Among 11 crystals of four elements, one is sought whose minimum direct gap equals 1.337 eV to within 0.100 eV. Candidates are calculated one by one with HSE06 in PySCF 2.15.1. Relaxation of the structures was done separately, with PBEsol, before the present calculations. The table gives the known mean atomic mass for every candidate.

| candidate | structure | mean atomic mass (u) |
|---|---|---|
| AlInAsP | Pmm2 | 62 |
| K4CuAgP2 | C2/m | 49 |
| Cd4Te2SeS | Pm | 102 |
| Al2GaInN4 | P-42m | 37 |
| Al2In2AsP3 | Pm | 56 |
| Zn2HgTe2Se | P3m1 | 111 |
| AlGaIn2As4 | Pm | 78 |
| Zn2Pb2Te3S | Pm | 120 |
| K2GePbO4 | C2 | 53 |
| KSr2AsBr2 | P-6m2 | 75 |
| AlGaInSb3 | P3m1 | 96 |

Previous results for crystals of four elements relate the two properties. Those with a higher mean atomic mass mostly have a smaller minimum direct gap, and this directs the choice.

1. The calculation for Al2GaInN4, the first candidate, yields 3.063 eV.
2. A value above the target calls for a higher mean atomic mass. The choice is AlGaIn2As4, whose mean atomic mass is 78 u, and its result is 0.869 eV.
3. By a linear estimate from the last two results, the target corresponds to a mean atomic mass near 69 u. KSr2AsBr2, with 75 u, is the closest remaining candidate and gives 1.080 eV.
4. The result falls short of the target. The next candidate should have a lower mean atomic mass, and AlInAsP, at 62 u, is chosen. It yields 1.810 eV.

The search ends without a match. From the results so far and the rule guiding the search, the wanted crystal should have a mean atomic mass between 62 u and 75 u. None of the untried candidates falls in that interval. The closest result was that of KSr2AsBr2, at 1.080 eV.